At what biaxial strain in the (0001) plane does Li2ZrWO6 (R3) have a volume per atom of 10.975 Å³, within 0.030 Å³? SevenNet-0+D3(BJ) runs in SevenNet are used to find out. At -4.5, -3, -1.5 and 0 % a run is possible, and at no other setting.

At -4.5 %, the first result is 10.381 Å³.

Because stretching a crystal usually gives it more volume, a value that is too low calls for a move toward -3 %. There the result is 10.579 Å³.

The last two results, joined by a straight line, point to about 0.0 %. At 0 %, the closest setting, the value is 10.960 Å³.

Close enough to 10.975 Å³. The search stops after three runs.